# Finding the biaxial strain in the (0001) plane that gives Y (hcp) a target volume per atom

At which biaxial strain in the (0001) plane does the volume per atom of Y (hcp) come to 33.08 Å³, within 0.10 Å³? This was determined from rSCAN calculations in GPAW. The available settings are limited to -2, -1, 0, +1 and +2 %.

A first calculation was made at -2 %, giving 32.40 Å³. The value so far is too low. Since stretching a crystal usually gives it more volume, the next run uses 0 %, which gives 33.36 Å³.

From a straight line through the two most recent results, the target should be met near -0.6 %. The run was made at -1 %, the nearest possible setting, giving 32.88 Å³. Neither -1 % nor 0 % gives a result within tolerance, although the target of 33.08 Å³ lies between them and no setting exists in between. The nearer of the two is -1 %, at 32.88 Å³. Interpolating linearly, the target would be reached at about -0.6 %.

Each of the runs discussed above is collected in the table that follows, ordered as they were run.

| strain (%) | volume per atom (Å³) |
|---|---|
| -2 | 32.40 |
| 0 | 33.36 |
| -1 | 32.88 |